Calculations with PBE, run in the unnamed code, were used to find the share of La replaced by Ca that brings the lattice parameter a of LaAs (rock salt) to 6.191 Å, allowing a deviation of 0.001 Å. For this question the available runs cover 0, 3.7, 6.25 and 12.5 % only.

The opening run is made at 12.5 % and comes out at 6.179 Å. The opening run sat at the end of the available range and fell short of the target. Only one direction is left to try, so 3.7 % follows, with a result of 6.192 Å. At 3.7 % the calculation gives 6.192 Å, which is close enough to 6.191 Å. In all, two runs were needed.